Using r2SCAN+D3(BJ) in the unnamed plane-wave code, I search for the pressure at which the lattice parameter a of Sb2TeSe2 (R-3m) equals 4.1016 Å, within 0.0020 Å. For this question, I am limited to 0, 0.5, 1 and 2 GPa.

I begin at 1 GPa, which gives 4.0912 Å. My result is too low at this point. Since pressure usually shortens the lattice parameters, the next setting should be 0.5 GPa. It gives 4.1014 Å. The result is close enough to the target, so I end the search after two runs.